The question is which of 10 crystals that contain gallium reaches a band gap of 0.9 eV, to within 0.1 eV. Each candidate is calculated in turn using PBEsol in the unnamed plane-wave code.

The mean nearest-neighbour distance of each candidate is known from earlier calculations and is listed in the table below.

| candidate | structure | mean nearest-neighbour distance (Å) |
|---|---|---|
| GaInTe2 | R-3m | 2.968 |
| GaIn | R-3m | 3.020 |
| AlGaIn2S4 | I-42m | 2.465 |
| Al2Ga3In2BP8 | Pm | 2.289 |
| ScGa2InO6 | P1 | 1.929 |
| AlGa3SbAs2P | Cm | 2.426 |
| Ta2Ga3 | P4/m | 2.631 |
| LuAl2GaO6 | R3 | 1.927 |
| Ga7BP8 | Pm | 2.229 |
| LaGa2Pd2 | I4/mmm | 2.672 |

Among crystals that contain gallium, a larger mean nearest-neighbour distance has mostly come with a smaller band gap in earlier results. The search used this to decide which candidate to try.

AlGaIn2S4 is calculated first, with a result of 0.0 eV. The value lies below the target. The next candidate, Al2Ga3In2BP8, has a smaller mean nearest-neighbour distance of 2.289 Å and gives 0.7 eV. From a straight line through the last two results, the target should lie at a mean nearest-neighbour distance of about 2.239 Å. Ga7BP8, at 2.229 Å, is the nearest of those left and gives 0.9 eV. This is within the tolerance, and the search ended after three runs with this crystal.